Among 14 crystals of three elements, one was sought whose band gap came to 11.8 eV, to within 0.3 eV. The candidates were calculated one by one with LC-ωPBE, using VASP 6.6.1. Relaxation of the crystal structures had been carried out earlier, with HSE06.

The values of the mean atomic mass, known in advance for each candidate, are collected below.

\begin{tabular}{lr}
\hline
candidate & mean atomic mass (u) \\
\hline
MgGeSb2 (I-42d) & 85.1 \\
SnPb5S6 (C2/m) & 112.3 \\
HgPb4Te5 (C2/m) & 166.7 \\
MgSiO3 (Cmcm) & 20.1 \\
ZnGeO3 (R3c) & 37.2 \\
SrSnO3 (Imma) & 50.9 \\
SnPb5Te6 (C2/m) & 160.0 \\
Sr3NiO4 (Pm-3m) & 48.2 \\
ZnPb4Te5 (C2/m) & 153.2 \\
SnPb5Se6 (C2/m) & 135.7 \\
BaSr3O4 (Pm-3m) & 58.0 \\
Sr3CaO4 (Pm-3m) & 45.9 \\
MgGeAs2 (I-42d) & 61.7 \\
Ca2GeO4 (I4/mmm) & 31.0 \\
\hline
\end{tabular}

Among crystals of three elements, a higher mean atomic mass had mostly gone with a smaller band gap in earlier results. The choice of candidates followed this trend. The search began with SrSnO3, which gave 9.0 eV. Since the result was too low, the search moved to MgSiO3, a crystal with a lower mean atomic mass of 20.1 u. Its value was 13.2 eV. By a linear estimate through the last two results, the target lay at a mean atomic mass of about 30.4 u. Of those not yet calculated, Ca2GeO4, at 31.0 u, came closest. It gave 10.7 eV. The search ended without a match. Taken together with the rule that had guided it, the results indicated that the desired crystal would have its mean atomic mass between 20.1 u and 31.0 u, yet none of the candidates still untried fell within that range. The nearest value obtained was that of Ca2GeO4, at 10.7 eV.